Below, 15 crystals that contain zinc are examined one at a time until one has a band gap within 0.10 eV of 0.97 eV. Each band gap is calculated with LAK in VASP. Before these calculations, all structures had been relaxed with PBEsol. Each candidate's mean atomic mass is known in advance and appears in the table below.

| candidate | structure | mean atomic mass (u) |
|---|---|---|
| MgZnNF | P-6m2 | 30.7 |
| Na2Zn2CS | P4mm | 36.8 |
| TiZn3 | Cu3Au type | 61.0 |
| MgZn3O4 | Pmm2 | 35.6 |
| Zn3Au | P-6m2 | 98.3 |
| ZnPbTe2 | P-4m2 | 131.9 |
| ZnFeTe2 | P-3m1 | 94.1 |
| ZnF2 | rutile | 34.5 |
| Zn2SeS | R3m | 60.4 |
| Zn4TeSeS2 | P-4m2 | 66.5 |
| Zn2TeS | P3m1 | 72.6 |
| ZnAlGa3CdO8 | R3m | 38.7 |
| MgZn2Se3 | Imm2 | 65.3 |
| EuZn2SbP | P3m1 | 87.1 |
| ZnRuAs2 | R3m | 79.1 |

The choice is guided by what earlier results show for crystals that contain zinc: where the mean atomic mass is higher, the band gap is mostly smaller.

For the first candidate, Zn3Au, the band gap comes out as 0.00 eV.

The value lies below the target. The next candidate, ZnRuAs2, has a lower mean atomic mass of 79.1 u and yields 0.00 eV.

Since the value falls short of the target, Zn2SeS was taken next because of its lower mean atomic mass of 60.4 u. The result is 2.56 eV.

Drawing a straight line through the last two results, we expect the target near a mean atomic mass of 72.0 u. Zn2TeS, with 72.6 u, is the nearest remaining candidate and gives 1.03 eV.

So this is the crystal that was looked for, and no further candidates need to be checked.